## A search for a set ionisation energy across films with (010) faces

The task is to find which of 15 films with (010) faces has an ionisation energy of 5.3 eV, within 0.1 eV. We calculate the ionisation energy one candidate at a time with PBEsol in VASP 6.6.1.

The table below lists the band gap of each candidate from earlier calculations.

| candidate | crystal structure | film | band gap (eV) |
|---|---|---|---|
| Al2B2SbAs3(010) | Cm | 9.3 Å | 0.384 |
| GeSnTeSe(010) | Cm | 10.4 Å | 0.471 |
| PbTe(010) | – | 8 Å, Te at the surface | 0.559 |
| Li2TaNbO6(010) | Amm2 | 13.1 Å | 3.376 |
| SiGeN2O(010) | Cm | 7.5 Å | 1.649 |
| AlIn2AsP2(010) | Cm | 8.2 Å | 1.245 |
| CsRbSiI5Br(010) | Imm2 | 4.0 Å | 1.014 |
| Ga3InAs4(010) | Cm | 10.2 Å | 1.037 |
| CsI3(010) | Pnma | 13.6 Å | 1.850 |
| Al2InAs2P(010) | Cm | 4.1 Å | 1.841 |
| Ga5InP6(010) | Cm | 17.5 Å | 0.927 |
| AlIn2Sb2P(010) | Imm2 | 4.4 Å | 0.587 |
| Al2SiGeO7(010) | Cm | 7.8 Å | 2.873 |
| Si5Ge(010) | Imm2 | 11.6 Å, H-capped | 0.834 |
| ScIn2Cu3O6(010) | C2/m | 9.8 Å | 0.702 |

Among films with (010) faces, those with a larger band gap mostly have a higher ionisation energy, according to earlier results. We use this to choose the next candidate.

We start with Al2InAs2P(010), which gives 5.6 eV. To bring the value down, we pick a crystal with a smaller band gap, SiGeN2O(010) at 1.649 eV. It gives 6.5 eV. Against expectation, SiGeN2O(010) shifts the result away from the target. We conclude that band gap alone does not control it and continue. To bring the value down, we pick a crystal with a smaller band gap, AlIn2Sb2P(010) at 0.587 eV. It gives 4.6 eV. The straight line through the two latest results hits the target near a band gap of 0.978 eV. CsRbSiI5Br(010), at 1.014 eV, is the nearest remaining choice and returns 5.5 eV. A linear estimate places the target at about 0.919 eV in band gap, so we run Ga5InP6(010), whose band gap of 0.927 eV is nearest. The result is 5.3 eV. The result lies within the tolerance, so this is the crystal we look for, found after five runs.